**Mean nearest-neighbour distance of Ti2AlMoC2 (P6_3mc) as a function of pressure**

Goal: find the pressure at which the mean nearest-neighbour distance of Ti2AlMoC2 (P6_3mc) equals 2.2211 Å to within 0.0010 Å. Method: PBE calculations in Quantum ESPRESSO 7.5. The available settings are 0, 2.5, 5 and 7.5 GPa. Values between them cannot be run.

Starting at 7.5 GPa, the calculation gives 2.1992 Å. At this point the result is too low. It is known that pressure usually brings the atoms closer together. Applying this, the next setting is 2.5 GPa, and the run gives 2.2130 Å.

The linear estimate from the last two runs is about -0.4 GPa. At 0 GPa, the nearest available setting, the result is 2.2205 Å. This is within the tolerance, so the search ends.

For reference, the runs described so far are given below in the order of calculation.

| pressure (GPa) | mean nearest-neighbour distance (Å) |
|---|---|
| 7.5 | 2.1992 |
| 2.5 | 2.2130 |
| 0 | 2.2205 |